## Films with (001) faces that contain molybdenum: selection by surface energy

Search among 13 films with (001) faces that contain molybdenum for a surface energy of 3.637 J/m² (tolerance 0.100 J/m²). Each candidate run separately, MACE-MPA-0 in MACE. Earlier calculations give the following mean nearest-neighbour distance for the candidates.

\begin{tabular}{lrrr}
\hline
candidate & crystal structure & film & mean nearest-neighbour distance (Å) \\
\hline
W2Mo3(001) & C2/m & 8.1 Å & 2.6299 \\
Cr2MoSi6(001) & C222 & 6.4 Å & 2.5130 \\
MoSiGe(001) & Cmcm & 7.0 Å & 2.5769 \\
W3Mo2Si10(001) & Fmmm & 11.4 Å & 2.5504 \\
Nb2W3Mo2(001) & C2/m & 14.0 Å & 2.6938 \\
FeMoSi2(001) & P2\_1 & 14.0 Å & 2.3610 \\
ZnMoO4(001) & P2/c & 4.9 Å & 1.8159 \\
CoMo2S4(001) & C2/m & 5.4 Å & 2.2365 \\
NiRuMo(001) & C2/m & 18.0 Å & 2.5621 \\
GaMo4S8(001) & F-43m & 4.8 Å & 2.3205 \\
WMoSi4(001) & I4\_1/amd & 7.8 Å & 2.5675 \\
MnMoO4(001) & P2/c & 9.9 Å & 1.8729 \\
Ti2MoSi6(001) & C222 & 6.5 Å & 2.5810 \\
\hline
\end{tabular}

Guide for the search: in earlier results for films with (001) faces that contain molybdenum, surface energy mostly rises with mean nearest-neighbour distance, a larger mean nearest-neighbour distance going with a higher surface energy. The first candidate, NiRuMo(001), gives 2.922 J/m². This is too low, so the next candidate has a larger mean nearest-neighbour distance: Nb2W3Mo2(001), with 2.6938 Å. It gives 3.638 J/m². This crystal fits. No further candidates checked.